To find which of 12 crystals that contain aluminium came to an estimated Vickers hardness of 3.80 GPa, within 0.10 GPa, candidates were calculated singly in MACE with MACE-MPA-0. Below, each candidate is listed with its formation energy, taken from earlier calculations.

| candidate | formation energy (eV/atom) |
|---|---|
| Al3Ga5As4P4 (R3m) | -0.449 |
| AlGa2InSb4 (P1) | -0.147 |
| Al2Ga3InP3N3 (P31m) | -0.452 |
| Al3As2P (P3m1) | -0.524 |
| Al6As3P2N (P3m1) | -0.520 |
| Al2GaSb2As (Imm2) | -0.230 |
| Al4P3N (Amm2) | -0.670 |
| Al2GaIn3As6 (P-4m2) | -0.323 |
| Al2Ga4Sb2AsP3 (Cm) | -0.336 |
| AlB5As2P4 (Cm) | -0.147 |
| Al2In2AsP3 (Pm) | -0.372 |
| AlGaIn2Sb4 (P-42m) | -0.137 |

Earlier results for crystals that contain aluminium showed that those with a higher formation energy mostly had a lower estimated Vickers hardness, and this guided the choice of candidates. Al2In2AsP3 was calculated first. Its estimated Vickers hardness was 5.03 GPa. Too high. The search moved to a higher formation energy and chose Al2GaIn3As6, at -0.323 eV/atom, which gave 3.86 GPa. The result for Al2GaIn3As6, 3.86 GPa, met the target, so no further candidates were calculated.